## Search for a target change in volume per atom among chlorine-doped crystals

Which of 9 chlorine-doped crystals has a change in volume per atom of 1.69 %, within 0.20 %? The change in volume per atom is calculated for one candidate at a time with r2SCAN in the unnamed code.

The distance to the site's neighbours of each candidate, known from earlier calculations, is listed below.

```
candidate,crystal structure,defect,mean distance to neighbours (Å)
La2SeS,P4/mmm,"Cl-doped, cell of 32 atoms",3.1206
HfCu2Se3,C2/m,"Cl-doped, cell of 24 atoms",2.8848
CaCO3,R-3c,"Cl-doped, cell of 40 atoms",2.4061
Li2GeO3,Cmc2_1,"Cl-doped, cell of 36 atoms",2.3148
Cd2SO,Cmmm,"Cl-doped, +0.5% biaxial strain in the (110) plane, cell of 32 atoms",2.6145
Zr2CN,R-3m,"Cl-doped, cell of 28 atoms",2.5496
SrGa2Te2Se2,Cccm,"Cl-doped, cell of 28 atoms",2.8931
ThN,rock salt,"Cl-doped, cell of 32 atoms",2.7453
GeSnSeS3,C2/m,"Cl-doped, cell of 24 atoms",2.7913
```

For chlorine-doped crystals, earlier results indicate that the change in volume per atom mostly falls as the distance to the site's neighbours rises: a larger distance to the site's neighbours usually means a smaller change in volume per atom. This informs the selection. Starting with Cl-doped SrGa2Te2Se2, the result is −0.46 %. To raise the result, Cl-doped Zr2CN, with a smaller distance to the site's neighbours of 2.5496 Å, is calculated next: 3.36 %. A straight line through the last two results puts the target at a distance to the site's neighbours of about 2.6998 Å. Of those left, Cl-doped ThN comes nearest (2.7453 Å) and gives 1.74 %. This crystal meets the criterion, and the search concludes after three runs.